The aim is a crystal with a density of states near the Fermi level of 0.63 states/eV per atom, within 0.02 states/eV per atom, chosen from 9 films with (001) faces. Candidates are calculated one by one with r2SCAN+rVV10 in the unnamed code.

For each candidate the mean nearest-neighbour distance is already available from earlier calculations. I list them here.

\begin{tabular}{lrrr}
\hline
candidate & crystal structure & film & mean nearest-neighbour distance (Å) \\
\hline
Sr2FeO3(001) & Immm & 12.4 Å & 2.16 \\
Th2SbAs(001) & – & 13 Å, As at the surface & 3.05 \\
NiSi(001) & Pnma & 11.0 Å & 2.26 \\
NiSn(001) & Pnma & 8.7 Å & 2.52 \\
Cu(001) & fcc & 19.6 Å & 2.50 \\
NiPdSiGe(001) & P2\_1/m & 12.0 Å & 2.34 \\
ZrRuP(001) & Pnma & 7.3 Å & 2.48 \\
Th2BiSb(001) & – & 13 Å, Bi at the surface & 3.17 \\
ThSb(001) & rock salt & 18.9 Å & 3.13 \\
\hline
\end{tabular}

Among films with (001) faces, a larger mean nearest-neighbour distance has mostly gone with a higher density of states near the Fermi level in earlier results, so I let that steer the search.

Starting with ThSb(001), I get 0.74 states/eV per atom. That is too high, so I turn to a crystal with a smaller mean nearest-neighbour distance: Th2SbAs(001), at 3.05 Å. It gives 0.74 states/eV per atom. Too high, then. I move to NiSn(001), whose mean nearest-neighbour distance is smaller at 2.52 Å, and get 0.63 states/eV per atom. That meets the target 0.63 states/eV per atom within the tolerance, so the search ends with this crystal.